At what biaxial strain in the (010) plane does the volume per atom of SnSiO4 (P2_1) reach 13.638 Å³, to within 0.020 Å³? We answer this with PBEsol calculations in SIESTA. Since calculations could be done at -1.5, -1, -0.5 and 0 % only, the question must be answered among these values.

The search opens with a run at -0.5 %, which gives 13.754 Å³. At present the result is too high. We know that stretching a crystal usually gives it more volume, and this points towards -1 %. That setting gives 13.638 Å³. We have thus reached 13.638 Å³ within the tolerance, and the search finishes here.